The pressure at which the lattice parameter c of Al2Ni5Pt (R-3m) equals 20.110 Å, to within 0.010 Å, is found by calculations in MACE 0.3.16 with MACE-MPA-0. Only the following settings are available for calculation: 0, 2, 4 and 6 GPa.

The search begins at 0 GPa, where the value is 20.186 Å. The value so far is too high. Since pressure usually shortens the lattice parameters, the next run uses 4 GPa. It gives 20.040 Å. A line through the last two points meets the target at about 2.1 GPa. The run at 2 GPa, the nearest setting, yields 20.111 Å. The result lies within the tolerance, and the search stops here, after three runs.